A maximum zone-centre phonon frequency without LO shift of 611.8 cm⁻¹, to within 6.0 cm⁻¹, is sought among 10 crystals that contain magnesium. Each candidate in turn is calculated with PBEsol in the unnamed code.

The table below gives the bulk modulus of each candidate, taken from earlier calculations.

```
candidate          bulk modulus (GPa)
Mg3Te2Se (P3m1)                    39
Mg6SeS5 (P-62m)                    75
Mg4Te3S (Cm)                       39
MgCdHg3Se5 (Imm2)                  50
Y3Mg2Al (P-3m1)                    52
Mg2Cd2HgTe5 (R3m)                  39
Mg2Zn2CdS5 (Imm2)                  66
Mg2SnS3 (Immm)                     70
CaMgZnO3 (P3m1)                   106
Mg2AlAgS4 (I-42m)                  65
```

Earlier results for crystals that contain magnesium show that those with a higher bulk modulus mostly have a higher maximum zone-centre phonon frequency without LO shift. This trend, which holds for crystals that contain magnesium, guides the choice of candidates.

1. The search starts with Mg6SeS5, which gives 403.7 cm⁻¹.
2. That falls short, so the next candidate is CaMgZnO3, with a higher bulk modulus of 106 GPa. The calculation gives 609.0 cm⁻¹.

Being within the tolerance, this crystal satisfies the search, and no further candidates are examined.